To find which of 8 crystals that contain rubidium reaches a mean nearest-neighbour distance of 2.1821 Å within 0.0400 Å, the candidates are calculated one by one with PBEsol in VASP.

Already known for all candidates, the mean atomic mass is collected in the table below.

| candidate | structure | mean atomic mass (u) |
|---|---|---|
| CsRbAl2BrCl5 | Imm2 | 53 |
| RbLaSe2 | R-3m | 96 |
| Rb2CaZnF6 | P4/mmm | 39 |
| CsRbNi2Cl6 | P-6m2 | 55 |
| RbInS2 | P6_3/mmc | 66 |
| RbKVF6 | F-43m | 32 |
| Rb3LiI4 | Pm-3m | 96 |
| Rb2ScInF6 | Fm-3m | 44 |

Earlier results for crystals that contain rubidium show that those with a higher mean atomic mass mostly have a larger mean nearest-neighbour distance. This guides the choice among the candidates. First, RbInS2 is calculated, giving a mean nearest-neighbour distance of 2.8068 Å. With the value too high, Rb2CaZnF6 follows, having a lower mean atomic mass of 39 u. It gives 2.2523 Å. The last two results, joined by a straight line, point to a mean atomic mass of about 36 u. With 32 u, RbKVF6 comes closest of the remaining candidates. Its result is 2.0886 Å. Taken together, the three runs narrow the expected mean atomic mass of the wanted crystal to the range between 32 u and 39 u, with 2.1821 Å as the aim. None of the candidates not yet tried lies in that range, so the search stops here. The closest value obtained was 2.2523 Å, for Rb2CaZnF6.